### Search over biaxial strain in the (001) plane for a target strain normal to the plane in TiNbMoN3 (Amm2)

The task is to find the biaxial strain in the (001) plane at which the strain normal to the plane of TiNbMoN3 (Amm2) reaches 1.0 %, within 0.1 %, using LDA calculations in VASP 6.6.1. The available settings were limited to -1.6, -0.8, +0.8 and +1.6 %.

The first run, at +0.8 %, gives -0.4 %. So far the result is too low, and because a crystal that is stretched in a plane usually gets thinner across it, the search moves to -0.8 %. There the calculation gives 0.5 %. Drawing a straight line through the last two results puts the target at about -1.69 %. Of the available settings, -1.6 % is nearest, and it gives 1.0 %. This is within the tolerance, and the search ends after three runs.